Density of AlBN2 (Pca2_1) as a function of biaxial strain in the (001) plane

Calculations with r2SCAN in VASP are used to find the biaxial strain in the (001) plane that gives AlBN2 (Pca2_1) a density of 3.418 g/cm³, with a tolerance of 0.010 g/cm³. Runs are available at -3, -1.5, 0, +1.5 and +3 % and at no intermediate or further settings.

The first calculation is done at -3 % and gives 3.613 g/cm³. So far the result is too high. From physics, stretching a crystal usually lowers its density. Accordingly, -1.5 % was run next, and it gave 3.543 g/cm³.

A straight line through the last two runs reaches the target at about +1.2 %. The nearest available setting is +1.5 %, which gives 3.420 g/cm³. The result is within the tolerance, which ends the search. In total, three runs were needed.